The target for TaSi2 (Fddd) is a maximum zone-centre phonon frequency without LO shift of 330.28 cm⁻¹, within 0.50 cm⁻¹. The setting to find is the shear strain between [100] and [001], and SevenNet-0 calculations in SevenNet are used for it. The available settings are 0, +2.25, +4.5 and +6.75 %, and no others.

At 0 %, the result is 328.93 cm⁻¹.

Too low on the first run, at the edge of the range. Only one direction is left to search. With +2.25 %, the result is 330.21 cm⁻¹.

Close enough to the target of 330.28 cm⁻¹. The search ends after two runs.